Finding the biaxial strain in the (010) plane that gives ZrNb7N8 (C2/m) the wanted mean nearest-neighbour distance

To find out at which biaxial strain in the (010) plane the mean nearest-neighbour distance of ZrNb7N8 (C2/m) equals 2.188 Å within 0.001 Å, a series of PET-OMAD-S runs was made in UPET 0.3.1. Keep in mind that results exist only at -1, 0, +1 and +2 %.

The first run, at 0 %, gives 2.175 Å. The value so far is too low. Since stretching a crystal usually moves its atoms apart, the next setting to try is +2 %, which gives 2.187 Å. That counts as a match for the target, and the search ends here after two runs.